Tuning the mean nearest-neighbour distance of CsLaS2 (R-3m) through the biaxial strain in the (0001) plane

The aim of this part of the work was to locate the biaxial strain in the (0001) plane for which the mean nearest-neighbour distance of CsLaS2 (R-3m) equals 3.094 Å within a tolerance of 0.002 Å. The calculations were carried out with PBE in SIESTA 5.4.2. Since runs are possible only at 0, +1, +2 and +3 %, the answer is restricted to these values.

An initial calculation at +2 % yields 3.119 Å.

It is known that stretching a crystal usually moves its atoms apart. As the current result was too high, this pointed to +1 % as the next setting, and the run there gave 3.107 Å.

A straight line through the last two results reaches the target at about -0.1 %. The nearest available setting is 0 %, which gives 3.095 Å.

The result is thus within the tolerance, and the search concluded after three runs in total.